The question is which strain along [001] under uniaxial stress brings the volume per atom of GaTlAsP (Pmm2) to 24.676 Å³, within 0.010 Å³. It is answered with PBEsol in VASP. Values are available at -1, 0, +1 and +2 %. Other settings have no entries.

The search begins at 0 %, with a result of 24.750 Å³. The current value is too high. The next setting is -1 %, because stretching a crystal usually gives it more volume. The result is 24.672 Å³. This matches the target of 24.676 Å³ within the tolerance. The search stops after two runs.